Finding the uniaxial strain along x that gives Sn (diamond) a chosen shortest interatomic distance

Let's find the uniaxial strain along x at which the shortest interatomic distance of Sn (diamond) hits 2.859 Å, within 0.001 Å. We use the unnamed code with PBE for each run. Keep in mind that runs are possible only at -2.39, -2.1, 0 and +2.64 %, and at no other setting.

A first run at +2.64 % gives 2.908 Å. The value so far is too high. We know that stretching a crystal usually moves its atoms apart, so the next setting should be on the side this points to. That is -2.1 %, and it gives 2.862 Å.

From the last two runs, a linear estimate says about -2.41 %. We go to -2.39 %, as close as we can get, and the result is 2.859 Å. This is close enough to 2.859 Å, and we can stop after three runs.